This section searches 10 crystals that contain strontium for a formation energy of -1.328 eV/atom within 0.090 eV/atom, calculating one candidate at a time with PBEsol in the unnamed code. Values of the volume per atom are available for every candidate from prior calculations. They are given in the table.

```
candidate         structure  volume per atom (Å³)
Sr2Fe2Se2OF2         I4/mmm                  16.6
SrYCoO4                Cmmm                  11.7
SrMgTi2O6             Fm-3m                  11.4
Sr2MgB2O6              C2/m                  11.2
Sr3TaNb2O9            P-3m1                  13.0
Sr2ReGeO6             P-3m1                  13.5
K5Sr2Sb3             I4/mmm                  40.6
Sr2CaGa3Sn3H3            R3                  20.7
Sr3Ru2SnO9           P4/mmm                  12.5
Ba2Sr2HfTi2NbO12      P-4m2                  13.0
```

Among crystals that contain strontium, a larger volume per atom has mostly gone with a higher formation energy in earlier results, and the choice is made accordingly.

For SrMgTi2O6, the first candidate, the calculation gives -2.922 eV/atom.

Being below the target, the result points to a crystal with a larger volume per atom. For Sr2Fe2Se2OF2, with 16.6 Å³, the calculation gives -2.001 eV/atom.

The last two results, connected by a straight line, point to a volume per atom of about 20.4 Å³. The next candidate is therefore Sr2CaGa3Sn3H3, whose volume per atom of 20.7 Å³ is closest. Its result is -0.486 eV/atom.

For the target of -1.328 eV/atom, the required volume per atom lies between 16.6 Å³ and 20.7 Å³, as follows from the results collected and the rule applied in the search. No untried candidate has a volume per atom within these bounds, so the search closes with no match. The closest result was that of Sr2Fe2Se2OF2, -2.001 eV/atom.